Which of 13 crystals that contain nitrogen has a band gap of 2.86 eV, within 0.10 eV? To answer this, the band gap was calculated one candidate at a time using PBEsol+D3 in GPAW. From earlier calculations, the mean nearest-neighbour distance is available for every candidate, as shown in the following table.

```
candidate          mean nearest-neighbour distance (Å)
InAlN2 (Pmn2_1)                                   1.94
Al2PN (P-4m2)                                     2.05
Ga4AsN3 (P-43m)                                   2.06
Ga4AsPN2 (I-42m)                                  2.13
GaBN2 (P-4m2)                                     1.71
InN (rock salt)                                   2.31
H4NF (P6_3mc)                                     1.15
B2PN (P-4m2)                                      1.72
Ga2PN (P-4m2)                                     2.11
Ga3AlN4 (P3m1)                                    1.93
GaN (zinc blende)                                 1.97
ZnGeN2 (R-3m)                                     2.07
Al2Ga2AsN3 (P3m1)                                 2.00
```

For crystals that contain nitrogen, earlier results indicate that a larger mean nearest-neighbour distance usually goes together with a smaller band gap. This helped in deciding which candidate to try.

The search begins with Ga4AsPN2, for which the calculation gives 0.00 eV.

Because the last result is too low, GaBN2 was taken next, as its mean nearest-neighbour distance of 1.71 Å is smaller, and the calculation gives 2.91 eV.

That is within the tolerance, which identifies this crystal as the one being searched for.